For V2WMoS8 (Pmm2), the biaxial strain in the (010) plane is sought that brings the mean nearest-neighbour distance to 2.3465 Å, within 0.0008 Å, using LDA calculations in SIESTA 5.4.2. The accessible settings are limited to -0.75, 0, +0.75 and +1.5 %.

A first calculation at 0 % returns 2.3415 Å. It is known that stretching a crystal usually moves its atoms apart. The value so far is too low, so the search continues with +0.75 %, which yields 2.3466 Å.

That result meets the target of 2.3465 Å within the tolerance. The search stops after two runs. An interpolation between runs puts the setting for exactly 2.3465 Å near +0.735 %.